Using r2SCAN in Quantum ESPRESSO 7.5, runs on SiC (P6_3mc) are made at several values of biaxial strain in the (0001) plane until the minimum direct gap comes to 3.794 eV, within 0.010 eV. Prior to these calculations, all structures had been relaxed using PBEsol. Calculations could be carried out only at the following settings: -4.5, -3, -1.5 and 0 %.

The first run, at −4.5 %, gave 3.522 eV. Since the first run already sat at the end of the range and fell short of the target, the only settings left to test are on the opposite side. Setting −1.5 % was taken next and gave 3.735 eV. According to a linear estimate based on the last two runs, the target lies at about −0.7 %. The nearest possible setting is 0 %, and it gave 3.789 eV. The target is thus met within the tolerance, and the search concludes.